Finding the biaxial strain in the (001) plane that gives ZnO (zinc blende) a target density

This workflow looks for the biaxial strain in the (001) plane that brings the density of ZnO (zinc blende) to 5.733 g/cm³, with a tolerance of 0.007 g/cm³. The calculations use r2SCAN in VASP 6.6.1. The set of settings for which runs can be carried out is fixed to -2, -1, 0, +1 and +2 %.

The search starts at 0 %, where the result is 5.692 g/cm³. The current result is too low. Since stretching a crystal usually lowers its density, the next setting is chosen on the side that corrects this, which is -2 %. It gives 5.752 g/cm³. From the last two runs, a linear estimate puts the target at about -1.4 %. The run is made at -1 %, the nearest available setting, and gives 5.719 g/cm³. The search ends without a setting inside the tolerance. Between -2 % and -1 %, two adjacent settings, the result passes through 5.733 g/cm³, yet neither run is close enough. The nearer one is -1 %, giving 5.719 g/cm³, and a linear estimate puts the target at roughly -1.4 %.